## Which of the crystals that contain magnesium has the wanted Young's modulus

Calculations in the unnamed code with PBE give the Young's modulus of one candidate at a time. The search covers 10 crystals that contain magnesium. The target is 76.43 GPa, within 7.00 GPa. From earlier calculations, we already have the formation energy for each candidate:

| candidate | structure | formation energy (eV/atom) |
|---|---|---|
| Ca2Mg4As3N | Cm | -0.799 |
| MgPb2Te2Se | P-3m1 | -0.592 |
| Mg3ZnSe3S | R3m | -1.143 |
| Mg2Zn3CdSe3S3 | P31m | -0.882 |
| MgGeO3 | C2/m | -2.111 |
| Mg2HfSnO6 | R3 | -2.588 |
| Mg6Zn2PN | P4/mmm | -0.099 |
| Mg2ZrSiO6 | R3 | -2.835 |
| Ca3Mg3N4 | P2/m | -0.661 |
| Mg7Zn | P-6m2 | -0.006 |

We can use a trend here. Earlier results for crystals that contain magnesium show that the Young's modulus is mostly lower where the formation energy is higher. This points to the next candidate. We start with Mg2ZrSiO6. The result is 219.35 GPa. That is too high. So a crystal with a higher formation energy comes next: Ca2Mg4As3N, whose formation energy is -0.799 eV/atom. It gives 75.22 GPa. Close enough. This is the crystal with a result near 76.43 GPa, and no more candidates are needed.